# Finding the share of Se replaced by S that sets the volume per atom of Se (Pm-3m)

At which share of Se replaced by S does the volume per atom of Se (Pm-3m) reach 20.3 Å³, within 0.3 Å³? Calculations with rev-vdW-DF2 in CP2K 2026.2 answer this. Only the values 0, 25, 50, 75 and 100 % can be sampled in the calculations.

We start at 100 %. The result is 17.3 Å³.
Run one used the outermost setting, and the value came out too low. The remaining settings are all on one side. The search moved to 50 %. This run gave 20.2 Å³.
This meets the target of 20.3 Å³ within the tolerance. The search ends.